### Determination of the biaxial strain in the (0001) plane at which AlInO3 (R3c) attains a prescribed minimum direct gap

It is asked at which biaxial strain in the (0001) plane the minimum direct gap of AlInO3 (R3c) reaches 2.12 eV, within 0.02 eV. The question is answered by calculations with PBE in Quantum ESPRESSO. The settings open to calculation are restricted to -2, -1, 0, +1 and +2 %.

A value of 2.34 eV results from the first run, at 0 %.

This value is too high. Since a single run does not show in which direction to proceed, a second run is made at +2 %. It gives 2.13 eV. This value lies within the tolerance of the target, so the search is concluded after two runs.